Calculations with PBEsol, run in the unnamed plane-wave code, are made one candidate at a time to find which of 11 crystals that contain nitrogen reaches a shear modulus of 211.8 GPa, within 6.0 GPa.

The volume per atom of each candidate is known from earlier calculations and is listed below.

| candidate | volume per atom (Å³) |
|---|---|
| ZrHfNb2N4 (P3m1) | 10.99 |
| Sc2AlInN4 (R-3m) | 10.80 |
| Zr3Ge3N8 (Imm2) | 12.13 |
| CuAg2Se3C3N3 (Cm) | 22.52 |
| Ti3C2N (P-3m1) | 9.69 |
| W3Mo5N8 (C2/m) | 9.84 |
| Ga3P2N (Cmc2_1) | 16.67 |
| Nb5CN4 (I4/m) | 10.63 |
| Mg4Si3SnN8 (P3m1) | 11.56 |
| ZrV2CN2 (Imm2) | 9.85 |
| Zr3HfN4 (P4/mmm) | 11.70 |

Within crystals that contain nitrogen, those with a larger volume per atom have mostly shown a lower shear modulus in earlier results, and this guides the search.

1. The search begins with ZrHfNb2N4. Its shear modulus is 169.0 GPa.
2. Since the value is too low, we turn to Ti3C2N, with a smaller volume per atom of 9.69 Å³. The result is 209.5 GPa.

The result is close enough to 211.8 GPa, so this crystal is the one the search was looking for.